This section describes a search for the biaxial strain in the (0001) plane that brings the mean nearest-neighbour distance of NbTe2 (CdI2 type) to 2.7745 Å, within a tolerance of 0.0020 Å. All runs used PBE+D3(BJ) in VASP 6.6.1. Runs could be performed only at -3, -1.5, 0, +1.5 and +3 %.

Starting at 0 %, we obtain 2.7877 Å.

Our value is too high. We know that stretching a crystal usually moves its atoms apart, so the next setting to try is -3 %, and it yields 2.7739 Å. This is within the tolerance, so the search is complete.